In this part I wanted to find out which of 11 crystals of space group P-43m has an elastic constant C11 of 53.1 GPa, within 10.0 GPa. I calculated the elastic constant C11 for one candidate at a time with PET-OMat-S in UPET 0.3.1.

Earlier calculations give the volume per atom for every candidate. I list them below.

```
candidate   volume per atom (Å³)
SiGe4Sn3                   27.81
Sc3GaN4                    13.93
B4PN3                       7.38
Zr4Co4Sb3P                 18.04
Mg4OsN4                    12.73
LiAg3Cl4                   25.84
Al4PN3                     12.85
TaSi3Ge4                   23.27
Na2Cd3Te4                  35.61
Si3SnC4                    11.79
Si3Sn5                     30.04
```

I chose the next candidate based on earlier results for crystals of space group P-43m, where a larger volume per atom usually comes with a lower elastic constant C11.

The search started with Mg4OsN4, whose elastic constant C11 turned out to be 228.0 GPa. To bring the result down, I went to TaSi3Ge4, which has a larger volume per atom (23.27 Å³). Its result was 95.8 GPa. A straight line through the last two results puts the target at a volume per atom of about 26.67 Å³. Of the candidates left, LiAg3Cl4 (25.84 Å³) comes nearest, and it gave 30.7 GPa. In the end, the search gave no crystal in the range I needed. My results and the search rule placed the wanted volume per atom between 23.27 Å³ and 25.84 Å³, and none of the candidates still open to me has a value there. The nearest result I obtained belongs to LiAg3Cl4, with 30.7 GPa.